This search looks among 12 films with (100) faces for one with an electron affinity of 2.003 eV, within 0.100 eV. Candidates are calculated one by one with PBE in SIESTA 5.4.2. Before these calculations, the structures had been relaxed with PBEsol. Earlier calculations report the band gap for all candidates. The values are collected in the following table.

| candidate | crystal structure | film | band gap (eV) |
|---|---|---|---|
| La4H3N3(100) | P2/m | 6.0 Å | 1.6 |
| MgHg4Te5(100) | I-4m2 | 6.9 Å | 1.2 |
| Mg2SiSnN4(100) | I-4 | 11.8 Å | 0.2 |
| MgHg2Te2S(100) | Imm2 | 8.9 Å | 0.9 |
| Al2Ga3As2P3(100) | Imm2 | 3.9 Å | 1.9 |
| Zn5Te2S3(100) | C2 | 4.5 Å | 2.5 |
| CdCu2GeSe4(100) | I-42m | 11.5 Å | 0.7 |
| TiWO5(100) | Pmn2_1 | 7.6 Å | 2.1 |
| K2PtH4(100) | I4/mmm | 8.5 Å | 2.7 |
| Zn4CdSe5(100) | I-4m2 | 8.1 Å | 2.0 |
| Ga2O3(100) | C2/m | 11.9 Å | 2.2 |
| ZnSiN2(100) | Pna2_1 | 5.2 Å | 2.4 |

Among films with (100) faces, a larger band gap mostly goes with a smaller electron affinity. This follows from earlier results and guides the search. Al2Ga3As2P3(100) is the first candidate. It gives 3.494 eV. This is too high, so the next candidate has a larger band gap: Zn5Te2S3(100), with 2.5 eV. It gives 3.213 eV. The value exceeds the target. K2PtH4(100), whose band gap is larger at 2.7 eV, is calculated next. It gives 2.001 eV. The value fits the target within the tolerance. The search ends after three runs.